Among 8 crystals of space group I4_1/a, I looked for one with a minimum direct gap of 5.6 eV within 0.2 eV, calculating the minimum direct gap with r2SCAN in VASP for one candidate at a time.

Earlier calculations provide the mean nearest-neighbour distance for each of the candidates. These values are collected in the table below.

```
candidate,mean nearest-neighbour distance (Å)
NaIO4,1.8994
ZrGeO4,1.8468
CaWS4,2.3255
HfSiO4,1.7295
ZnCu2O4,1.8717
CaSO4,1.6417
LiIO4,1.8372
KIO4,1.9419
```

I chose candidates using a trend seen in earlier results for crystals of space group I4_1/a: those with a larger mean nearest-neighbour distance mostly have a smaller minimum direct gap. The first candidate was KIO4, for which I obtained a minimum direct gap of 3.1 eV. That is too low. Moving to a smaller mean nearest-neighbour distance, I calculated HfSiO4, whose mean nearest-neighbour distance is 1.7295 Å, and found 5.6 eV. With this result inside the tolerance, I identified this crystal as the one sought.